### The ionisation energy of GeO2 (rutile) as a function of thickness of a film with (100) faces

The goal is an ionisation energy of 8.25 eV for GeO2 (rutile), with a tolerance of 0.01 eV. We vary the thickness of a film with (100) faces and calculate each case with RPBE in PySCF 2.15.1. The crystal structures were relaxed beforehand with PBE, a different method from the one used for these values. The choice is restricted. Runs are possible at 4.5, 6.7, 8.9 and 11.2 Å, and not at values in between.

Our first run is at 8.9 Å. It yields 8.30 eV. The result is too high, but one point alone does not show the direction. A second run at 4.5 Å gives 8.46 eV.

This moved the value away from the target, so we go the other way. At 11.2 Å the result is 8.25 eV. That value is near enough to the target, so we stop after three runs.